### Which of the crystals of three elements has the wanted longitudinal speed of sound

We look for a longitudinal speed of sound of 6.2 km/s, within 0.2 km/s, among 10 crystals of three elements. The candidates are calculated one after the other with MACE-MPA-0, run in MACE 0.3.16. Each candidate comes with a known mean atomic mass, as listed here.

```
candidate	structure	mean atomic mass (u)
Zn3Cu2O5	R3m	40.32
ScGaN2	P4/mmm	35.67
InCuO2	P6_3/mmc	52.59
Al8Cu3Ru	C222	42.30
Co3RhSi4	R3	49.01
MnSnSe3	R3	82.11
YAlO3	R-3	32.78
CoAgSn2	P-3m1	101.06
NiPd3Si8	Pmmm	50.22
NbWSi4	I4_1/amd	64.85
```

We can make use of earlier results for crystals of three elements. In those, the mean atomic mass and the longitudinal speed of sound mostly move in opposite directions, so a higher mean atomic mass points to a lower longitudinal speed of sound.

The search opens with MnSnSe3, whose longitudinal speed of sound turns out to be 3.1 km/s. We are below the target, so the next crystal should have a lower mean atomic mass. Al8Cu3Ru fits, with 42.30 u, and gives 6.2 km/s. This crystal meets the target of 6.2 km/s. The search took two runs.